Target density of SiO2 (P6_222) by varying the biaxial strain in the (11-20) plane

Question: which biaxial strain in the (11-20) plane gives SiO2 (P6_222) a density of 2.439 g/cm³, to within 0.005 g/cm³? Runs with VASP at the PBEsol level settle it. We can run at -3, -1.5, 0 and +1.5 % and at no other setting.

A first calculation at 0 % yields 2.404 g/cm³. With the value too low and given that stretching a crystal usually lowers its density, the search continues at -1.5 %: 2.439 g/cm³. This lies close enough to the target of 2.439 g/cm³, and the search is complete after two runs.